### Which shear strain between [0001] and [1-100] gives Zr (hcp) the wanted mean nearest-neighbour distance

I looked for the shear strain between [0001] and [1-100] at which the mean nearest-neighbour distance of Zr (hcp) comes to 3.213 Å, within 0.002 Å, using CHGNet 0.3.0 in the chgnet package. Settings other than 0, +1.12, +2.25 and +3.38 % cannot be run.

Run one, at +3.38 %: 3.167 Å.

With the first run at the limit of the range giving a value that was too low, every remaining setting lies on one side of it. Next in line was +2.25 %, which gave 3.182 Å.

The linear estimate from the last two runs is about -0.1 %. The closest setting available is 0 %, giving 3.212 Å.

That is within the tolerance of the target, so the search ends here.